In this example we search among 15 crystals that contain phosphorus. The goal is a band gap of 1.90 eV, within 0.05 eV. We run DD-r2SCANH calculations in VASP, one candidate after another. The crystal structures were relaxed before these calculations. This was done with another method, r2SCAN.

Here are the candidates with their mean atomic mass. These values are known in advance.

| candidate | structure | mean atomic mass (u) |
|---|---|---|
| GaP | zinc blende | 50.35 |
| BaMg2AsP | P3m1 | 58.37 |
| AlP | zinc blende | 28.98 |
| AlGaInP3 | Imm2 | 50.74 |
| AlGa4As2P3 | R3m | 54.86 |
| CsCd4P3 | P4/mmm | 84.43 |
| AlIn4As2P3 | R3m | 72.90 |
| AlGa2InP4 | P-42m | 50.64 |
| SrMg2AsP | P3m1 | 48.43 |
| CsBe4P3 | P4/mmm | 32.74 |
| Al2InP3 | I-4m2 | 43.62 |
| LiZnP | half-Heusler | 34.43 |
| NaBeP | P6_3/mmc | 20.99 |
| Al2In3P5 | R3m | 55.33 |
| CaMg2AsP | P3m1 | 38.92 |

Here is a useful pattern from earlier results. Among crystals that contain phosphorus, the band gap is mostly smaller when the mean atomic mass is higher. This guides the search. The first candidate is AlGaInP3. Its band gap comes out as 2.41 eV. This result is too high. So we pick a crystal with a higher mean atomic mass. We choose AlIn4As2P3, whose mean atomic mass is 72.90 u. It gives 1.30 eV. By a straight line through the last two points, the target lies near 60.92 u in mean atomic mass. BaMg2AsP (58.37 u) is nearest and gives 1.92 eV. That is a match. The crystal meets the target of 1.90 eV, and the search ends after three runs.